Screening of crystals of space group Pmc2_1 that contain nickel for a target Young's modulus

Which of 9 crystals of space group Pmc2_1 that contain nickel has a Young's modulus of 59.6 GPa, within 3.0 GPa, is examined here with SevenNet-0 in SevenNet, the Young's modulus being calculated for one candidate at a time.

Values of the formation energy are available from earlier calculations for all candidates and are collected in the table below.

\begin{tabular}{lr}
\hline
candidate & formation energy (eV/atom) \\
\hline
YHfCoNi & -0.33 \\
CoNi3Si2 & -0.55 \\
YTiCoNi & -0.24 \\
Ni2SiGe & -0.40 \\
Ni3PtGe4 & -0.35 \\
TiNi2MoSi2 & -0.74 \\
Ni4Si3Ge & -0.46 \\
CoNiSiGe & -0.41 \\
VNiRu2Si2 & -0.53 \\
\hline
\end{tabular}

Among crystals of space group Pmc2_1 that contain nickel, a higher formation energy has been found in earlier results to go mostly with a lower Young's modulus, and the selection was guided accordingly. The first crystal examined is CoNiSiGe, and its Young's modulus is 115.6 GPa. The result lies above the target. Accordingly, YTiCoNi, whose formation energy of −0.24 eV/atom is higher, is calculated next and gives 56.9 GPa. The target of 59.6 GPa is reached within the tolerance, and the search was completed after two runs with this crystal.